### Crystals that contain arsenic selected by volume per atom

This section identifies which of 12 crystals that contain arsenic has a volume per atom of 24.0 Å³, within 0.5 Å³. The volume per atom is calculated for one candidate at a time with PBE+D3(BJ) in the unnamed plane-wave code. Already known for all candidates is the mean atomic mass, shown in the table below.

```
candidate,structure,mean atomic mass (u)
As4SeS5,Cm,53.9
InBAsN,P-6m2,53.6
BAs,zinc blende,42.9
Zn6As3BrCl2,P31m,64.0
SbAs7,Pm,80.8
ScTaAs2Cl2,P2/m,74.4
AlB2As3,P-6m2,45.6
Sb4As3Br3,C2/m,95.2
AlB3As4,Imm2,44.9
Cd2AsBr,P3m1,94.9
ScAs3Te2Se,R3m,86.3
AsF5,I4/m,28.3
```

For crystals that contain arsenic, previous results show a larger volume per atom in most cases where the mean atomic mass is higher. This relation directs the search. As4SeS5 is taken first and gives 20.9 Å³. Since the result is too low, Zn6As3BrCl2 is chosen next for its higher mean atomic mass (64.0 u). Its calculation yields 24.2 Å³. This crystal is therefore the one sought, and the search ends.